Identification of a crystal with a specified minimum direct gap among crystals of space group I4/mmm

Among 8 crystals of space group I4/mmm, the one with a minimum direct gap of 3.805 eV, within 0.100 eV, is sought. The minimum direct gap is calculated with rSCAN in GPAW 26.7.0 for one candidate at a time.

For all candidates, the mean atomic mass is available in advance, as listed below.

```
candidate  mean atomic mass (u)
SrCu2S2                    55.8
Li2CN2                     10.8
Cu2PbS2                    79.7
SrC2                       37.2
BaC2                       53.8
BaCu2S2                    65.7
MgC2                       16.1
CaCu2S2                    46.3
```

The choice of candidates is guided by earlier results for crystals of space group I4/mmm, in which a higher mean atomic mass mostly goes with a smaller minimum direct gap.

1. The first candidate is BaCu2S2, for which a minimum direct gap of 0.694 eV is obtained.
2. A lower mean atomic mass is sought in the next candidate because the last result lies below the target. This leads to MgC2, with 16.1 u, which gives 3.836 eV.

With this result inside the tolerance, the crystal is identified as the one sought, after two runs.